**Search among films with (110) faces that contain molybdenum for a given surface energy**

We seek, among 11 films with (110) faces that contain molybdenum, one whose surface energy is 2.96 J/m² within 0.05 J/m², calculating the surface energy of one candidate at a time with PET-OMat-S in UPET 0.3.1.

Mean nearest-neighbour distance of the candidates, from earlier calculations:

```
candidate      crystal structure    film  mean nearest-neighbour distance (Å)
Ta3Mo3N4(110)               P4mm   8.6 Å                               2.1053
MoAsP(110)                Cmc2_1  12.4 Å                               2.3666
WMoN(110)                   P2/m   7.4 Å                               2.0662
NiMo(110)                 P4/nmm  11.1 Å                               2.5053
CoMoSi(110)         half-Heusler   7.8 Å                               2.3343
WMo2(110)                 I4/mmm   6.6 Å                               2.6706
MgFeCuMo(110)               P4mm   5.6 Å                               2.5551
TiMoSi4(110)                F222   6.1 Å                               2.4450
V2RuMo(110)              Heusler   6.4 Å                               2.5604
W6Mo(110)                   C2/m   4.3 Å                               2.5150
Ta2CoMo(110)             Heusler   8.8 Å                               2.6235
```

Among films with (110) faces that contain molybdenum, a larger mean nearest-neighbour distance has mostly gone with a higher surface energy in earlier results. The choice of candidate follows this trend. Starting with TiMoSi4(110), the surface energy comes out as 2.34 J/m². Too low, so a crystal with a larger mean nearest-neighbour distance is next: WMo2(110), with mean nearest-neighbour distance 2.6706 Å. It gives 2.97 J/m². This crystal is the one sought, and the search ends.